We search 15 crystals that contain antimony for a minimum direct gap of 0.69 eV, within 0.06 eV. Each candidate needs its own calculation. These use PBE in CP2K 2026.2. The structures used here come from an earlier relaxation with PBEsol. We already have the mean atomic mass of each candidate. The table shows these values.

```json
[
  {"candidate": "CsNb2SbO7", "structure": "P4/mmm", "mean atomic mass (u)": 50},
  {"candidate": "K2Li8NbSbO10", "structure": "P1", "mean atomic mass (u)": 23},
  {"candidate": "NaHf2SbO6", "structure": "I-42m", "mean atomic mass (u)": 60},
  {"candidate": "KSbO2", "structure": "C2/c", "mean atomic mass (u)": 48},
  {"candidate": "Al3Ga2Sb5", "structure": "C2", "mean atomic mass (u)": 83},
  {"candidate": "Al4InSb2As3", "structure": "R3m", "mean atomic mass (u)": 69},
  {"candidate": "Al4SbAs3", "structure": "Cm", "mean atomic mass (u)": 57},
  {"candidate": "LiHf2SbO6", "structure": "I-42m", "mean atomic mass (u)": 58},
  {"candidate": "Al2GaSb3", "structure": "Cm", "mean atomic mass (u)": 81},
  {"candidate": "LuScNi2Sb2", "structure": "R3m", "mean atomic mass (u)": 97},
  {"candidate": "OsSbSe", "structure": "P2_1/c", "mean atomic mass (u)": 130},
  {"candidate": "ScGe2SbTe5", "structure": "Cm", "mean atomic mass (u)": 106},
  {"candidate": "Sr2GaSbO6", "structure": "Fm-3m", "mean atomic mass (u)": 46},
  {"candidate": "AlGa4Sb5", "structure": "R3m", "mean atomic mass (u)": 91},
  {"candidate": "Sb2O3", "structure": "Pccn", "mean atomic mass (u)": 58}
]
```

The choice is guided by earlier results for crystals that contain antimony. In those, the mean atomic mass and the minimum direct gap mostly move in opposite directions. A higher mean atomic mass therefore points to a smaller minimum direct gap.

CsNb2SbO7 is calculated first. Its minimum direct gap is 2.01 eV. The result is above the target. The next candidate should have a higher mean atomic mass. We take AlGa4Sb5, whose mean atomic mass is 91 u. It gives 0.24 eV. Draw a straight line through the last two points. It meets the target at a mean atomic mass of about 81 u. We take Al2GaSb3, with 81 u, which gives 0.67 eV. The result is close enough to the target. This crystal is the answer.